Objective: find the pressure at which the mean nearest-neighbour distance of K2TaCl6 (Fm-3m) reaches 2.5944 Å within 0.0020 Å. Each run is a PBEsol calculation in VASP. Runs are available only at the following settings: 0, 0.5, 1 and 2 GPa.

First run: setting 0 GPa, result 2.6284 Å. As pressure usually brings the atoms closer together, a value that is too high indicates on which side to continue. The next run uses 1 GPa and yields 2.6097 Å.

The last two results, joined by a straight line, put the target near 1.82 GPa. The run is made at 2 GPa, the closest available setting, and gives 2.5950 Å. At 2 GPa, with 2.5950 Å, the condition is fulfilled, and the search ends after three runs.

Each run described above appears below, ordered by time of execution.

```
pressure (GPa)  mean nearest-neighbour distance (Å)
0                                            2.6284
1                                            2.6097
2                                            2.5950
```